Here the change in volume per atom of Al12CuAgIr2 (P3m1) should come out at −11.690 %, within 0.500 %. The unknown is the pressure. We search for it with PBEsol runs in VASP. The available settings are 5, 10, 15 and 20 GPa. No others can be run.

Run one, at 20 GPa, returns −14.293 %.

Starting at an extreme setting gave a value that was too low. Only one direction is now open. The next run uses 15 GPa and returns −12.019 %.

This meets the target of −11.690 %. We stop here.